## Screening crystals of two elements for a target minimum optical phonon frequency

Goal: among 10 crystals of two elements, find one with a minimum optical phonon frequency of 43.90 cm⁻¹ within 3.00 cm⁻¹. The minimum optical phonon frequency is computed with HSE06 in the unnamed code for one candidate after another. The table below lists the volume per atom of each candidate from earlier calculations.

```
candidate    structure  volume per atom (Å³)
Pt3Rh       Cu3Au type                  14.7
HfMo2      cubic Laves                  17.8
Al4C3             R-3m                  11.4
HfW2       cubic Laves                  18.2
Cu2O             Pn-3m                  13.1
ZnTe          wurtzite                  29.0
PdTe         NiAs type                  21.4
SnO2            rutile                  12.0
Au3Pt       Cu3Au type                  16.9
InSn         NiAs type                  29.1
```

Earlier results for crystals of two elements show that those with a larger volume per atom mostly have a lower minimum optical phonon frequency. This relation guides the choice among the candidates. For PdTe, the first candidate, I get 76.68 cm⁻¹. That is too high, so the next candidate should have a larger volume per atom. I chose ZnTe, whose volume per atom is 29.0 Å³. It gives 42.92 cm⁻¹. ZnTe reaches 42.92 cm⁻¹, close enough to 43.90 cm⁻¹, and ends the search.